At which pressure does the mean nearest-neighbour distance of ZnO (zinc blende) reach 1.938 Å, within 0.002 Å? This was determined with Tersoff calculations in LAMMPS. Only the settings 0, 2, 4 and 8 GPa were accessible in the calculations.

The search begins at 0 GPa, where the result is 1.971 Å. Because pressure usually brings the atoms closer together, a result that is too high points to 4 GPa as the next setting. That run gives 1.954 Å. Next, 8 GPa is chosen as the available setting nearest to 7.8 GPa, where a straight line through the last two results meets the target. It gives 1.939 Å. That is close enough to 1.938 Å, and the search concludes after three runs.